Screening crystals with the rock-salt structure for a chosen longitudinal speed of sound

The question is which of 13 crystals with the rock-salt structure has a longitudinal speed of sound of 8.210 km/s within 0.080 km/s. To answer it, we calculate the longitudinal speed of sound with PBEsol in VASP 6.6.1, taking the candidates one by one. From earlier calculations we already know the volume per atom of each candidate, as listed in the following table.

| candidate | volume per atom (Å³) |
|---|---|
| CdSe | 22.37 |
| ZrSi | 19.08 |
| GdP | 22.59 |
| LiCl | 16.20 |
| MgTe | 25.76 |
| MgSe | 20.21 |
| GdSb | 29.40 |
| BaS | 31.72 |
| MoC | 10.14 |
| PtS | 15.38 |
| NbGe | 17.56 |
| HfB | 13.75 |
| LiBr | 19.79 |

Since earlier results for crystals with the rock-salt structure mostly pair a larger volume per atom with a lower longitudinal speed of sound, we can use the volume per atom to steer the search among these candidates. The search opens with GdSb, whose calculated longitudinal speed of sound is 3.710 km/s. Since the value is too low, the search turns to a smaller volume per atom, choosing HfB (13.75 Å³). It gives 5.177 km/s. To raise the result, a candidate with a smaller volume per atom is selected: MoC (10.14 Å³), giving 8.192 km/s. With this result inside the tolerance, we have found the crystal we were looking for.